Setting the strain normal to the plane of GaB5PN5 (P3m1) through the biaxial strain in the (0001) plane

We want to know at which biaxial strain in the (0001) plane the strain normal to the plane of GaB5PN5 (P3m1) comes to 0.87 %, give or take 0.08 %. The calculations were done with PET-OMat-S in UPET. Keep in mind that we can run it at -2.4, -1.2, +1.2 and +2.4 %, and at no other setting.

Starting at +1.2 %, the result was −0.34 %. Up to now the value is too low. It is known that a crystal that is stretched in a plane usually gets thinner across it. Following that, the search moves on to −2.4 %, where the result is 0.86 %. This result is close enough to 0.87 %, so no further runs are needed. The search took two runs in total.